Task: find which of 8 crystals of space group C2/m has an effective electron mass of 0.29 mₑ, within 0.04 mₑ. The effective electron mass is calculated for one candidate at a time, with LDA in CP2K.

Band gap for each candidate, known from earlier calculations:

| candidate | band gap (eV) |
|---|---|
| AlGa2Cu3O6 | 1.297 |
| SiGe2SnO8 | 2.031 |
| MgP2O6 | 4.916 |
| Y5InN6 | 0.727 |
| ScGaO3 | 3.985 |
| CdSnO3 | 0.469 |
| Cd2Sn3O8 | 1.193 |
| V2ZnO6 | 2.008 |

The choice follows a trend seen in earlier results. For crystals of space group C2/m, those with a larger band gap mostly have a larger effective electron mass.

Start: V2ZnO6, with an effective electron mass of 2.28 mₑ. Too high. Next is a crystal with a smaller band gap: CdSnO3, at 0.469 eV. It gives 0.13 mₑ. Linear estimate from the last two results: band gap near 0.584 eV. Closest remaining candidate: Y5InN6, at 0.727 eV. Result: 0.27 mₑ. The target was 0.29 mₑ. This crystal meets it, so the search stops.